The task is to find, among 15 crystals of space group Immm, a crystal with a maximum zone-centre phonon frequency without LO shift of 505 cm⁻¹, to within 20 cm⁻¹, calculating one candidate at a time with PBE in VASP.

Here is the mean nearest-neighbour distance for each candidate, taken from earlier calculations:

| candidate | mean nearest-neighbour distance (Å) |
|---|---|
| Rb2PtS2 | 2.808 |
| Ce2ZrO6 | 2.263 |
| GaIn2Te3 | 3.067 |
| MgPb2SeS2 | 2.828 |
| Ge2SnS3 | 2.726 |
| Li2PdS2 | 2.381 |
| Lu2YN3 | 2.380 |
| Cs3BrCl2 | 3.545 |
| Al6Co | 2.642 |
| NaO | 1.957 |
| LuSc2N3 | 2.273 |
| YIn2N3 | 2.352 |
| Rb2NiTe2 | 3.015 |
| Ag2PdO2 | 2.150 |
| YSc2N3 | 2.280 |

For crystals of space group Immm, earlier results show that the mean nearest-neighbour distance and the maximum zone-centre phonon frequency without LO shift mostly move in opposite directions, with a larger mean nearest-neighbour distance going along with a lower maximum zone-centre phonon frequency without LO shift, and that guides the search.

The first calculation is for Li2PdS2, and the result is 459 cm⁻¹.

Since that is too low, YSc2N3, with a smaller mean nearest-neighbour distance of 2.280 Å, is next. Result: 534 cm⁻¹.

A straight line through the last two results puts the target at a mean nearest-neighbour distance of about 2.319 Å. Among the candidates left, YIn2N3 comes nearest with 2.352 Å, and it gives 498 cm⁻¹.

With that result, close to 505 cm⁻¹, this crystal is the one the search was looking for.